Searching among films with (110) faces that contain oxygen for a given minimum direct gap

With r2SCAN in VASP, the minimum direct gap of 13 films with (110) faces that contain oxygen is calculated in turn to find one within 0.100 eV of 2.121 eV. The table lists the mean nearest-neighbour distance of each candidate from earlier calculations.

| candidate | crystal structure | film | mean nearest-neighbour distance (Å) |
|---|---|---|---|
| NaNO2(110) | Imm2 | 9.1 Å | 1.545 |
| ZnO(110) | rock salt | 15.1 Å | 2.081 |
| MgO(110) | rock salt | 19.3 Å | 2.064 |
| HfSiO4(110) | I4_1/amd | 7.0 Å | 1.715 |
| TaAlO4(110) | I4_1md | 4.6 Å | 1.835 |
| Ba2YTaO6(110) | Fm-3m | 8.9 Å | 2.149 |
| Ba2YNbO6(110) | Fm-3m | 12.0 Å | 2.156 |
| Ba2CaMoO6(110) | Fm-3m | 11.8 Å | 2.122 |
| LaSO(110) | Cmce | 13.4 Å | 2.231 |
| Li2SiO3(110) | Cmc2_1 | 4.6 Å | 1.669 |
| Ta2O5(110) | C2/c | 9.1 Å | 1.888 |
| Zn2CdO3(110) | I4/mmm | 6.7 Å | 2.115 |
| ScAsO4(110) | I4_1/amd | 7.1 Å | 1.771 |

In earlier results for films with (110) faces that contain oxygen, mean nearest-neighbour distance and minimum direct gap mostly move in opposite directions, a larger mean nearest-neighbour distance coming with lower values of minimum direct gap. The next candidate is chosen accordingly. For Ta2O5(110), the first candidate, the minimum direct gap is 3.497 eV. The value is too high, so Ba2CaMoO6(110) is tried next for its larger mean nearest-neighbour distance of 2.122 Å. It gives 2.510 eV. Through the last two results, a straight line meets the target near a mean nearest-neighbour distance of 2.214 Å. LaSO(110), with 2.231 Å, is closest of those left and gives 2.156 eV. The search therefore ends here with the crystal sought.